Aim: find the biaxial strain in the plane normal to [001] at which BP (zinc blende) has a shortest interatomic distance of 1.973 Å, within 0.001 Å. Calculations with r2SCAN in the unnamed plane-wave code. Settings that can be run are limited to 0, +0.5, +1 and +2.5 %.

First run at +0.5 %: 1.970 Å. So far the value is too low. The next run uses +2.5 %, chosen because stretching a crystal usually moves its atoms apart. It gives 1.991 Å. From a linear estimate through the last two points, the target lies at about +0.79 %. The nearest setting available is +1 %, which gives 1.975 Å. Between +0.5 % and +1 % there is no further setting, and the target 1.973 Å lies between their results without either being within tolerance. Nearest result: 1.975 Å, from +1 %. Estimated crossing by straight line: about +0.80 %.